The task is to find the pressure that brings the mean nearest-neighbour distance of MgTi2NiO6 (R3) to 1.8951 Å. A deviation of up to 0.0008 Å is accepted. We use PBEsol in VASP. The available settings are 0, 2.5, 5 and 7.5 GPa. No others can be used.

The first run, at 0 GPa, gives 1.9004 Å.

The current result is too high. Because pressure usually brings the atoms closer together, the search turned to 2.5 GPa, which gave 1.8948 Å.

The value falls within the tolerance. The search took two runs in all.

Between the runs, the value should equal 1.8951 Å at about 2.37 GPa.